To find the biaxial strain in the (100) plane at which the density of ZrSb2 (Fddd) comes to 8.189 g/cm³ (within 0.010 g/cm³), I did a series of MACE-MPA-0 calculations with MACE. Runs are possible at -2.25, -1.5, -0.75 and 0 % and at no setting in between.

The first run, at 0 %, gave 8.059 g/cm³. With the current value too low, and given that stretching a crystal usually lowers its density, the sensible next step was −1.5 %. It produced 8.195 g/cm³. This lands close enough to the target of 8.189 g/cm³, and the search ended after two runs.